We search 10 crystals with the Heusler structure that contain palladium for a lattice parameter a of 6.0473 Å, allowing 0.0200 Å. The candidates are calculated one after another with PET-OMAD-S, using UPET.

We already know the mean atomic mass of each candidate. The values are these:

| candidate | mean atomic mass (u) |
|---|---|
| HfAlPd2 | 104.58 |
| LuInPd2 | 125.66 |
| YPd2Sn | 105.11 |
| LiAl2Pd | 41.83 |
| LiHfPd2 | 99.57 |
| HfGaPd2 | 115.26 |
| HfInPd2 | 126.54 |
| ScAlPd2 | 71.19 |
| LiTiPd2 | 66.91 |
| AuPd2Bi | 154.70 |

Among crystals with the Heusler structure that contain palladium, a higher mean atomic mass mostly goes with a larger lattice parameter a, according to earlier results. We use this to choose the next candidate.

We begin with ScAlPd2. Its lattice parameter a comes out as 6.3044 Å. To bring the value down, we pick a crystal whose mean atomic mass is lower: LiAl2Pd, at 41.83 u. The result is 6.0474 Å. This crystal meets the target of 6.0473 Å within the tolerance, so it is the one we wanted.